This search goes through 8 crystals of space group R-3m that contain hydrogen looking for an elastic constant C44 of 28.9 GPa, within 2.0 GPa. We run PET-MAD-S 1.6 in UPET on one candidate at a time.

For each candidate, the volume per atom is known from calculations done before. The values are:

| candidate | volume per atom (Å³) |
|---|---|
| Cs2HF | 29.276 |
| ScHfH4 | 8.808 |
| ScTiH4 | 8.043 |
| ZrHfH4 | 8.997 |
| AgHF2 | 13.846 |
| ScZrH4 | 9.192 |
| NaInH4 | 11.197 |
| Na2HCl | 18.496 |

Among crystals of space group R-3m that contain hydrogen, a larger volume per atom has mostly gone with a lower elastic constant C44 in earlier results, so that is our guide here. The first candidate is ScZrH4, and it gives 56.6 GPa. The value is too high, so we went for Na2HCl, which has a larger volume per atom of 18.496 Å³. It gives 15.0 GPa. A straight line through the last two results puts the target at a volume per atom of about 15.387 Å³. Of the candidates left, AgHF2 comes closest, with 13.846 Å³, and it gives 1.8 GPa. For AgHF2 the result moved away from the target, which shows that the volume per atom alone does not settle it. The search continues. Since we fell short, the next candidate is NaInH4, whose volume per atom is smaller at 11.197 Å³. It comes out at 28.6 GPa. So this is the crystal we were looking for, and the search ends after four runs.